For Mo2Si5C7 (R3m), the aim is a lattice parameter a of 3.074 Å, within 0.002 Å. The question is what pressure gets there, and SevenNet-l3i5 calculations in SevenNet 0.13.0 answer it. The calculations can only be run at a fixed set of settings: 0, 2, 4 and 8 GPa.

At 0 GPa, the starting point, the result is 3.112 Å. It is well established that pressure usually shortens the lattice parameters. Given that the current value is too high, 4 GPa is the natural next choice, and it yields 3.091 Å.

Going by a straight line through the last two runs, the target should be near 7.2 GPa. The nearest setting, 8 GPa, produces 3.073 Å. This lands close enough to the target of 3.074 Å, and the search stops there.